Suppose we need a Debye temperature of 387.6 K, within 9.0 K, and have 10 crystals of space group P4/mmm to choose from. Using PET-OMat-S in UPET, we calculate the Debye temperature of one candidate after another. The table below lists the volume per atom of every candidate, taken from earlier calculations.

```
candidate,volume per atom (Å³)
CoAu,14.6
Mn6Ga2CN,10.9
Ti3Ru2Mo,15.0
CoPdSi4,14.3
TiAl2Pt,15.5
Nb5Cr4W,15.4
TaNbGa6,16.1
Zr2ZnPd,18.7
GaAlAs2,19.1
CaFe2PbO6,11.7
```

Earlier results show a rule for crystals of space group P4/mmm: if the volume per atom is larger, the Debye temperature is mostly lower. The choice follows this rule.

The calculation for Nb5Cr4W, the first candidate, gives 288.1 K. Since the value is too low, the next candidate has a smaller volume per atom: CaFe2PbO6 with 11.7 Å³, giving 500.6 K. The last two results give a linear estimate of about 13.7 Å³ for the volume per atom. Of the remaining crystals, CoPdSi4, at 14.3 Å³, is nearest, and it gives 390.3 K. That matches 387.6 K closely enough, and we have found our crystal.